**Determination of the biaxial strain in its plane at which Ge2SeS (single layer) reaches a specified ionisation energy**

This entry records the search for the biaxial strain in its plane at which the ionisation energy of Ge2SeS (single layer) reaches 4.895 eV, within 0.020 eV. Each run is a PBE calculation performed in the unnamed code. Calculations are available only at the following settings: -1, 0, +1 and +2 %.

At -1 %, the initial calculation yields 4.608 eV.

At the extreme setting used first, the value was too low. This leaves only the settings on one side to be tried. The run at 0 % gives 4.747 eV.

Linear estimation from the two latest results suggests a setting of about +1.1 %. The nearest one available, +1 %, returns 4.885 eV.

This is close enough to the target of 4.895 eV to satisfy the tolerance. The search therefore ends, having required three runs.

For reference, all runs are summarised below in chronological order.

```
strain (%)  ionisation energy (eV)
-1                           4.608
0                            4.747
1                            4.885
```